For Ni5Ru3Si2Ge2 (P3m1) I look for the biaxial strain in the (0001) plane at which the mean nearest-neighbour distance comes to 2.4235 Å, within 0.0010 Å, using MACE-MPA-0 calculations in MACE. Runs are possible at -0.8, 0, +0.8 and +1.6 %, and at no other settings.

The first run, at 0 %, gives 2.4208 Å. The current result is too low. I use the fact that stretching a crystal usually moves its atoms apart, so +1.6 % is the natural next step. It gives 2.4308 Å.

If the value changed linearly, the target would be reached at about +0.43 %. The closest available setting is +0.8 %. It gives 2.4261 Å. Between 0 % and +0.8 % there is no further setting to try, and the target 2.4235 Å lies between their results. Neither result is within the tolerance. I take +0.8 % as the closest, giving 2.4261 Å, and estimate by a straight line that +0.41 % would hit the target.